Selecting among crystals that contain manganese by mean nearest-neighbour distance

Among 8 crystals that contain manganese, we searched for one with a mean nearest-neighbour distance of 2.1761 Å, within 0.0200 Å, calculating the mean nearest-neighbour distance with PBE in VASP 6.6.1 for one candidate at a time. The mean atomic mass, already known for every candidate, is listed in the following table.

```
candidate,structure,mean atomic mass (u)
La2MnAlO6,R-3,46
K2MnAgF6,Fm-3m,35
MnAlSn,P4/nmm,67
MnRh2Ge,Heusler,83
MnZn5Te4Se2,Cm,88
MgMnO2,C2/m,28
MnGaCo2,Heusler,61
MnFe2Co2,C2/m,57
```

The selection relied on a trend observed earlier for crystals that contain manganese: where the mean atomic mass was higher, the mean nearest-neighbour distance was mostly larger as well.

1. The search started with MnAlSn and obtained 2.6560 Å.
2. As the result was too high, MgMnO2 followed, with a lower mean atomic mass of 28 u. It gave 2.1432 Å.
3. A linear estimate based on the last two results gave a mean atomic mass of about 31 u. The candidate K2MnAgF6, with 35 u, was closest and resulted in 2.2244 Å.

The interval from 28 u to 35 u in mean atomic mass was indicated by the results and the search rule as the location of the wanted crystal. No untried candidate lay within it, so the search was closed. The closest computed value was that of MgMnO2, 2.1432 Å.